### Selecting from films that contain magnesium by band gap

One at a time, 8 films that contain magnesium are calculated with PBEsol in the unnamed code until one has a band gap of 2.81 eV, within 0.10 eV.

For each candidate, the mean nearest-neighbour distance is known from earlier calculations:

```
candidate         crystal structure                     film  mean nearest-neighbour distance (Å)
Mg3BrF5(110)                      –  10 Å, Br at the surface                                 2.04
Mg2ZnCdO4(11-20)               P3m1                    8.3 Å                                 1.95
MgF2(101)                    rutile                   12.8 Å                                 1.96
Mg3ClF5(110)                      –  10 Å, Cl at the surface                                 2.02
LaCeMg4Zn4(100)                   –   9 Å, Ce at the surface                                 2.71
LaMg2Zn2(100)                     –   9 Å, La at the surface                                 2.72
LaMg4ScZn4(100)                   –   9 Å, Sc at the surface                                 2.68
LaYMg4Zn4(100)                    –    9 Å, Y at the surface                                 2.70
```

Earlier results for films that contain magnesium show that those with a larger mean nearest-neighbour distance mostly have lower values of band gap. This guides the choice.

The first candidate is LaMg4ScZn4(100), with a band gap of 0.00 eV. That is too low, so a crystal with a smaller mean nearest-neighbour distance comes next: Mg3ClF5(110), with 2.02 Å. It gives 2.75 eV. That meets the target of 2.81 eV, and the search stops after two runs.